PrNi2B2C (I4/mmm): finding the biaxial strain in the (110) plane that gives a target density

We sought the biaxial strain in the (110) plane at which the density of PrNi2B2C (I4/mmm) reaches 7.28 g/cm³, within 0.02 g/cm³. The density was calculated with PBEsol in VASP 6.6.1. Only -1.2, 0, +1.2 and +2.4 % are available as settings for the runs.

The run at -1.2 % gives 7.56 g/cm³. It is known that stretching a crystal usually lowers its density. The result so far was too high, so the next setting was +1.2 %. This gave 7.34 g/cm³. A straight line through the last two runs reaches the target at about +1.9 %. The nearest available setting is +2.4 %, which gives 7.24 g/cm³. Neither +1.2 % nor +2.4 % gives a result within the tolerance, although the two settings are neighbours and the target of 7.28 g/cm³ lies between their results. The best result is 7.24 g/cm³, for +2.4 %. A straight line through both results reaches the target at roughly +1.9 %.